We look for the share of Pb replaced by Ag that gives Pb (bcc) a volume per atom of 16.76 Å³, to within 0.70 Å³, using PBEsol in VASP. We can run the calculations only at 0, 25, 50, 75 and 100 %.

The run at 50 % gives 22.88 Å³. Above target, direction unknown. Second run at 100 %: 16.74 Å³.

This meets the target of 16.76 Å³, so no further runs are needed. An interpolation between the runs puts an exact 16.76 Å³ near 99.8 %.